For AlN (rock salt), we look for the thickness of a film with (001) faces at which the ionisation energy equals 5.154 eV within 0.008 eV. Each run uses rSCAN in GPAW 26.7.0. A relaxation with r2SCAN precedes these calculations and fixes the crystal structures. The calculations cover only the settings 4, 6.1, 8.1 and 10.1 Å.

At 10.1 Å, the starting point, the calculation yields 4.998 eV. With the first run at the outermost setting and its value too low, all remaining settings lie on a single side. The calculation therefore continues with 8.1 Å, which yields 5.032 eV. The previous step moves toward the target but stops short of it. A run further on, at 6.1 Å, returns 5.077 eV. Still short of the target after a step in the right direction, we go on to 4 Å and obtain 5.153 eV. This lies within the tolerance, and the search ends after four runs.